**Finding a crystal with a given bulk modulus among crystals of four elements**

The question is which of 11 crystals of four elements has a bulk modulus of 53.11 GPa within 3.00 GPa. To answer it, we calculate the bulk modulus with PET-MAD-S 1.6 in UPET 0.3.1, taking the candidates one by one.

Each candidate's mean nearest-neighbour distance is already available from earlier calculations, and the table below sets these values out.

```
candidate   structure  mean nearest-neighbour distance (Å)
CsRbBa2I6      Pmn2_1                                 3.52
Sc3AlGa4P8       Fmm2                                 2.41
In4SbAs2P          Pm                                 2.63
Mg2InAgSe4      I-42m                                 2.59
Mg2Cd2HgS5        R3m                                 2.50
Hf2Ti2CN3          Cm                                 2.18
W2MoS3O6         Cmmm                                 2.01
In5SbAsP3         R3m                                 2.59
ZnHg2SeS2          Cm                                 2.44
CuAgSb2S4      Pmn2_1                                 2.38
Ta2NbWSe8        P2/m                                 2.55
```

Our choice is guided by earlier results for crystals of four elements, in which a larger mean nearest-neighbour distance mostly went along with a lower bulk modulus.

The search opens with Sc3AlGa4P8, whose calculated bulk modulus is 75.46 GPa. As the last result is too high, we pick Ta2NbWSe8, whose mean nearest-neighbour distance of 2.55 Å is larger, and find 54.17 GPa. With this result inside the tolerance, we have found the crystal we were looking for.